Using PBEsol in Quantum ESPRESSO 7.5, we look for the pressure that gives Cs2SrV4O12 (P4/mmm) a lattice parameter c of 5.46 Å, within 0.01 Å. We are restricted to the settings 0, 1.5, 3 and 6 GPa, since these are the only ones for which calculations can be run.

A first calculation at 0 GPa yields 5.57 Å. The value so far is too high. Since pressure usually shortens the lattice parameters, the next setting lies on the side that corrects this, and it is 1.5 GPa. It gives 5.51 Å. By a linear estimate from the two latest runs the target lies at about 2.7 GPa, so the next run is made at 3 GPa, the nearest setting available. It gives 5.46 Å. So 3 GPa is the setting we sought: it gives 5.46 Å, close enough to 5.46 Å.

Taken together, the runs just described form the sequence shown in the table below.

<table>
<tr><th>pressure (GPa)</th><th>c (Å)</th></tr>
<tr><td>0</td><td>5.57</td></tr>
<tr><td>1.5</td><td>5.51</td></tr>
<tr><td>3</td><td>5.46</td></tr>
</table>